The task is to pick out, from 11 crystals of space group Fm-3m that contain fluorine, one that has a Young's modulus of 56 GPa within 2 GPa. We calculate the Young's modulus for a single candidate at a time with SevenNet-l3i5, run in SevenNet. We can draw on earlier calculations here, since they give the volume per atom of every candidate. The table that follows summarizes them.

| candidate | volume per atom (Å³) |
|---|---|
| Cs2CaHgF6 | 19.949 |
| KNaZn2F6 | 13.713 |
| Rb2NaCrF6 | 15.775 |
| K2MgZnF6 | 13.701 |
| Na6Te2ClO8F | 17.805 |
| RbKCd2F6 | 18.051 |
| Na6Se2ClO8F | 16.067 |
| Rb2CrAgF6 | 17.149 |
| Rb2KCrF6 | 18.238 |
| RbKMg2F6 | 13.707 |
| HfZnF6 | 16.667 |

We can let earlier results guide the search. Among crystals of space group Fm-3m that contain fluorine, those with a larger volume per atom have mostly shown a lower Young's modulus.

The first candidate is Na6Se2ClO8F, and the calculation gives a Young's modulus of 51 GPa. That falls short of the target, so we move to a smaller volume per atom and calculate Rb2NaCrF6 (15.775 Å³). The result is 55 GPa. That is close enough to 56 GPa, which makes this crystal the one we wanted. We needed two runs to find it.